This section describes how I searched for the biaxial strain in the (001) plane at which the mean nearest-neighbour distance of Ni3PdSi2Ge2 (Pm) equals 2.3567 Å within 0.0008 Å, with calculations at the PBE level in VASP. Only -2, -1, 0, +1 and +2 % can be used as settings.

A first run at 0 % results in 2.3495 Å.

I found the value to be too low. As stretching a crystal usually moves its atoms apart, the next setting to try was +2 %, and it gave 2.3567 Å.

The value is within the tolerance, so the search was complete after two runs.